The target is a band gap of 3.6 eV, with a tolerance of 0.1 eV. There are 11 crystals of space group I-42d to choose from. We calculate them one at a time, with r2SCAN in VASP. The structures used here were not relaxed with the same method. They were relaxed beforehand with PBE. The table below lists the mean atomic mass of every candidate. These values are already known.

```
candidate,mean atomic mass (u)
MnCdSe2,81.3
AgInTe2,119.5
AlCuTe2,86.4
CuSnP2,61.1
CdCl2,61.1
InAgSe2,95.2
InCuSe2,84.1
SiS2,30.7
MgHfN2,57.7
ZnSnSb2,106.9
InBN2,38.4
```

Earlier results for crystals of space group I-42d show a trend. Those with a higher mean atomic mass mostly have a smaller band gap. We use this to guide our choice.

Our first choice is InCuSe2. For it we obtain 0.0 eV. This result is too low. So we pick a crystal with a lower mean atomic mass. We choose SiS2, whose mean atomic mass is 30.7 u. It gives 3.6 eV. So this crystal matches the target of 3.6 eV. We can stop the search now.